The question addressed is at which pressure the heat capacity at 300 K of RbBr (rock salt) reaches 25.8 J/(K·mol of atoms), within 0.2 J/(K·mol of atoms). This is answered by PET-OMAD-S calculations in UPET 0.3.1. Calculations can be carried out only at the following settings: 0, 1.5, 3 and 4.5 GPa.

A first run was made at 0 GPa, giving 26.3 J/(K·mol of atoms). As the value from the first run, made at the edge of the available settings, was too high, only settings on one side are left to be considered. The run with 1.5 GPa gives 25.5 J/(K·mol of atoms). With 1.5 GPa, the closest result of 25.5 J/(K·mol of atoms) is obtained, but it is not within the tolerance. The target of 25.8 J/(K·mol of atoms) is enclosed by the results for the neighbouring settings 0 GPa and 1.5 GPa. If a straight line is drawn between these two results, the target is reached at about 0.9 GPa.